Calculations with rev-vdW-DF2 in Quantum ESPRESSO determine which biaxial strain in the (0001) plane brings the band gap of AlGe2SbSe5 (P3m1) to 0.38 eV, within 0.01 eV. The settings at which a run can be performed are -0.8, 0, +0.8 and +1.6 %, and no intermediate values are available.

Starting point: 0 %, with a result of 0.30 eV.

Too low. A second run at -0.8 % is needed to see which way the value moves. It gives 0.21 eV.

A straight line through the last two runs reaches the target at about +0.71 %. The nearest available setting is +0.8 %, which gives 0.37 eV.

This is within the tolerance of the target, and the search stops after three runs.

All runs are collected in the following table in chronological order.

```
strain (%)  band gap (eV)
0                    0.30
-0.8                 0.21
0.8                  0.37
```